This entry searches 8 crystals that contain aluminium for one whose band gap is 1.7 eV to within 0.1 eV. Candidates are calculated one after another with PBEsol+D3(BJ), using GPAW 26.7.0. The crystal structures used here had been relaxed beforehand with r2SCAN.

For each candidate, the table gives the mean atomic mass, which is known in advance.

```
candidate    structure  mean atomic mass (u)
AlGa2In3N6          Cm                    50
Cs2Al2As2O7       Imm2                    45
Al2In4Sb3P3         Cm                    81
AlGaInN3          P2_1                    42
AlIn3Sb2P2        Amm2                    85
AlGa2In2P5          C2                    55
Mg2AlGaAu4       P-6m2                   117
AlIn5N6           P31m                    57
```

Earlier results for crystals that contain aluminium point to a tendency for the band gap to be smaller when the mean atomic mass is higher, and the search makes use of this.

The search opens with AlIn5N6, for which the result is 0.2 eV. To bring the result up, a crystal with a lower mean atomic mass is needed, and AlGaInN3, with a mean atomic mass of 42 u, gives 1.7 eV. This result lies within the tolerance, and the crystal is the one sought.